A search among crystals of space group Imm2 for a given formation energy: progress report

Which of the 11 crystals of space group Imm2 reaches a formation energy of -1.593 eV/atom, within 0.050 eV/atom? We answer this by calculating candidates one at a time with PBEsol in the unnamed code.

The table below lists the volume per atom of each candidate, taken from earlier calculations.

```
candidate   volume per atom (Å³)
Be4SnSe4S                 19.142
ZrSi2SnC2                 15.437
In2BAs3                   22.439
TaNbN2                    10.650
NbSi4C5                   11.008
VSi4C5                    10.601
W4Si7Ge                   13.553
In2AuSb3                  32.483
EuAlPtGe2                 19.367
TaSi4C5                   11.008
Hf2Ti2CrN5                10.091
```

For crystals of space group Imm2, previous results suggest that the volume per atom and the formation energy tend to rise together: a larger volume per atom mostly means a higher formation energy. The search makes use of this.

Our first calculation was for NbSi4C5. Its formation energy is -0.036 eV/atom. The target lies lower, so we went to a crystal with a smaller volume per atom: Hf2Ti2CrN5, at 10.091 Å³, which gives -1.593 eV/atom. With this value inside the tolerance, the search is complete and this crystal is the answer.